# Screening boron-doped crystals by maximum gap near the Fermi level

Target: a maximum gap near the Fermi level of 2.38 eV, within 0.10 eV. The candidates are 12 boron-doped crystals. We run LDA calculations in VASP 6.6.1, one crystal after another.

For each candidate, the distance to the site's neighbours is known from earlier calculations. The table lists these values.

| candidate | crystal structure | defect | mean distance to neighbours (Å) |
|---|---|---|---|
| Si2GeSn3N8 | Pm | B-doped, cell of 28 atoms | 1.78 |
| Zn4Si3GeN8 | P-4 | B-doped, cell of 32 atoms | 1.62 |
| Si3SnO8 | C2/m | B-doped, cell of 36 atoms | 1.84 |
| Si3GeO8 | C2/m | B-doped, cell of 36 atoms | 1.91 |
| Si4SnC5 | R3m | B-doped, cell of 40 atoms | 1.95 |
| ZnCdTe2 | P-4m2 | B-doped, cell of 32 atoms | 2.34 |
| GeO2 | P4_2/mnm | B-doped, cell of 24 atoms | 1.96 |
| C | diamond | B-doped, cell of 54 atoms | 1.57 |
| IrSbS | Pmn2_1 | B-doped, cell of 24 atoms | 2.38 |
| SnSiO4 | Pc | B-doped, cell of 24 atoms | 1.47 |
| La2Si3O9 | P6_3/m | B-doped, cell of 28 atoms | 1.46 |
| SiO2 | P3_221 | B-doped, cell of 27 atoms | 1.46 |

For boron-doped crystals, earlier results link distance to the site's neighbours and maximum gap near the Fermi level. As the distance to the site's neighbours rises, the maximum gap near the Fermi level usually falls. The choice follows that link.

For B-doped Si2GeSn3N8, the first candidate, we get 1.53 eV.

The value falls short. B-doped Zn4Si3GeN8 has a smaller distance to the site's neighbours, namely 1.62 Å. We calculate it and get 2.35 eV.

This crystal meets the target of 2.38 eV within the tolerance. We stop here, after two runs.